The task is to locate the biaxial strain in the (001) plane at which GaSb (zinc blende) reaches a density of 5.57 g/cm³, with a tolerance of 0.01 g/cm³. Calculations were done with PET-MAD-S 1.6 in UPET. Only the following settings can be checked: -3.6, -2.4, -1.2 and 0 %.

A first calculation at 0 % returns 5.50 g/cm³. At this stage the value is too low. Given that stretching a crystal usually lowers its density, -1.2 % is the setting to try. It returns 5.57 g/cm³. Since this is within tolerance, the search ends after two runs.